**Screening crystals that contain tantalum for Young's modulus**

Which of 9 crystals that contain tantalum has a Young's modulus of 464.82 GPa, within 8.00 GPa? Candidates are calculated one after another with PET-MAD-S 1.6 in UPET.

The table lists the formation energy for each candidate, known from earlier calculations.

```
candidate          formation energy (eV/atom)
Ta3WC4 (Pm-3m)                         -0.484
TaNbSbAs (Cm)                          -0.383
TaSi4C5 (P3m1)                         -0.206
TaNb2V3N6 (P-6)                        -1.226
TaNbCN (P4/mmm)                        -0.896
TaMo5N6 (C2/m)                         -0.621
TaAlRu (Amm2)                          -0.402
TiTaMo2 (Heusler)                      -0.152
Ta2Si3Ge (P4mm)                        -0.291
```

Within crystals that contain tantalum, earlier results link a higher formation energy to a lower Young's modulus in most cases, which guides the choice of candidates. A first calculation, for Ta2Si3Ge, yields 302.34 GPa. With the result too low, TaNbCN is chosen for its lower formation energy of -0.896 eV/atom. It returns 304.15 GPa. The value is below the target. A candidate with a lower formation energy, TaNb2V3N6 at -1.226 eV/atom, gives 465.59 GPa. Here the crystal that was looked for is found, and no further candidates are needed.